The biaxial strain in the (100) plane that brings the band gap of Zn3CdSe2S2 (Cmm2) to 1.10 eV ± 0.01 eV is sought, using PBE in GPAW 26.7.0. The answer must come from runs at 0, +0.8, +1.6 and +2.4 %, since these are the only settings that can be computed.

The search begins at 0 %, with a result of 1.18 eV. The first run already used a setting at the end of the range, and its value came out too high. That leaves only the settings on one side of it, so the next run uses +0.8 %. It gives 1.09 eV. The target is met within the tolerance, which ends the search.